The question here is which of 11 crystals of four elements reaches a band gap of 1.3 eV, give or take 0.2 eV. We calculated the band gap one candidate at a time, using HSE06 in VASP. For the crystal structures we relied on a previous relaxation done with PBEsol. The table below lists the mean atomic mass of each candidate, which we already know.

| candidate | mean atomic mass (u) |
|---|---|
| Sc2PdPtBi2 (R3m) | 134.90 |
| La3Lu4YO12 (Pm) | 69.88 |
| In3CuAs2Se2 (P-4m2) | 89.47 |
| ScCN2F (Cmcm) | 20.80 |
| Hf2TiPb3O9 (P3m1) | 78.03 |
| CdHgTeSe (P3m1) | 129.89 |
| Ba2GeSnO6 (P4/mmm) | 56.20 |
| ScTaGe2O6 (Pmm2) | 46.72 |
| YScAlN3 (P2/c) | 33.81 |
| BaCaPI (Pmm2) | 83.82 |
| SrCaTi2O6 (I-42m) | 31.94 |

Among crystals of four elements, earlier results show that a smaller band gap is mostly found where the mean atomic mass is higher. This guided our choice.

We started with Hf2TiPb3O9, which gives 4.1 eV. The value is above the target, so we picked Sc2PdPtBi2, which has a higher mean atomic mass (134.90 u). Its result is 0.2 eV. The linear estimate from the last two results is a mean atomic mass of about 118.86 u. We chose CdHgTeSe, the nearest of those left at 129.89 u, and got 0.2 eV. This is lower than we want, so we went to In3CuAs2Se2, whose mean atomic mass of 89.47 u is lower. We get 0.5 eV. That falls short of the target. Moving to a lower mean atomic mass, we tried BaCaPI at 83.82 u, which gives 1.3 eV. That is close enough, so this is the one.